### Looking through mercury-doped crystals for the right change in volume per atom

To find which of 12 mercury-doped crystals has a change in volume per atom within 0.10 % of 1.24 %, I calculated the candidates in turn with r2SCAN, using VASP.

Here is the distance to the site's neighbours for each candidate, taken from earlier calculations:

```
candidate	crystal structure	defect	mean distance to neighbours (Å)
GaSb	zinc blende	Hg-doped, cell of 32 atoms	2.75
Al4Ag3	R3m	Hg-doped, cell of 28 atoms	2.90
CdSe	zinc blende	Hg-doped, cell of 32 atoms	2.68
Ga3AgAs2Se2	P-4m2	Hg-doped, cell of 32 atoms	2.71
BaMg2Tl	Heusler	Hg-doped, cell of 32 atoms	3.23
ZnCd3Se4	P-43m	Hg-doped, cell of 32 atoms	2.68
MgTe	wurtzite	Hg-doped, cell of 36 atoms	2.85
GaAlP2	P-4m2	Hg-doped, cell of 32 atoms	2.52
CaTaAlO5	C2/c	Hg-doped, cell of 32 atoms	2.14
NaInSe2	R-3m	Hg-doped, cell of 28 atoms	2.84
BP	zinc blende	Hg-doped, cell of 54 atoms	2.31
NbAlRu2	Heusler	Hg-doped, cell of 32 atoms	2.76
```

For mercury-doped crystals, previous results suggest that a larger distance to the site's neighbours tends to mean a smaller change in volume per atom, and I picked candidates accordingly.

I began with Hg-doped CdSe and found a change in volume per atom of 0.16 %. As the last result was too low, the search moved to a smaller distance to the site's neighbours and took Hg-doped GaAlP2 (2.52 Å), giving 1.24 %. So this one fits, and I did not need to look further.